The question is at which pressure the density of WS2 (P6_3/mmc) reaches 8.038 g/cm³, within 0.020 g/cm³. We answer it with GFN1-xTB calculations in tblite. In this protocol, the allowed settings are fixed to 0, 1, 2 and 3 GPa. Intermediate settings cannot be run.

The starting point is 3 GPa, with a result of 8.404 g/cm³. Known from physics: pressure raises the density. With the current value too high, the search moves to 2 GPa and obtains 8.290 g/cm³.

Drawing a straight line through the last two results, we expect the target near -0.2 GPa. The closest setting we can use is 0 GPa. It gives 8.037 g/cm³. This lies within the tolerance around the target of 8.038 g/cm³, so the search ends after three runs.